# Searching films with (001) faces that contain palladium for a given surface energy

Among 15 films with (001) faces that contain palladium, we look for one with a surface energy within 0.03 J/m² of 1.37 J/m². Calculations with EAM in LAMMPS 22 Jul 2025 are run for one candidate at a time.

The mean nearest-neighbour distance of the candidates, from earlier calculations, is as follows.

```
candidate,crystal structure,film,mean nearest-neighbour distance (Å)
Ni3Pd2(001),C2/m,10.9 Å,2.51
Ni2Pd(001),C2/c,8.4 Å,2.53
Pd2Pt3(001),C2/m,4.4 Å,2.67
Pd3Pt2(001),Immm,13.9 Å,2.69
NiPd3(001),C2/c,4.4 Å,2.59
NiPd(001),C2/m,17.3 Å,2.56
FeCo2Pd2(001),C2/m,10.4 Å,2.51
AuPd(001),P2/m,18.4 Å,2.78
Pd2Pt(001),I4/mmm,17.8 Å,2.73
AuPd2(001),Cmcm,5.9 Å,2.72
Ag2Pd(001),Immm,13.0 Å,2.80
Pd(001),fcc,5.8 Å,2.69
Fe2CoPd(001),Cmcm,4.0 Å,2.45
Au2Pd(001),I4/mmm,17.8 Å,2.79
Au4Pd(001),C2/m,18.0 Å,2.79
```

The choice is guided by earlier results for films with (001) faces that contain palladium, in which a larger mean nearest-neighbour distance mostly comes with a lower surface energy.

The first candidate is Au4Pd(001), with a surface energy of 1.14 J/m².

Since the value is too low, we choose Pd3Pt2(001), whose mean nearest-neighbour distance is smaller, at 2.69 Å. Its result is 1.76 J/m².

The linear estimate from the last two results is a mean nearest-neighbour distance of about 2.75 Å. Of the crystals left, Pd2Pt(001), at 2.73 Å, is nearest, and it gives 1.39 J/m².

Since this result lies within the tolerance, this crystal is the one sought.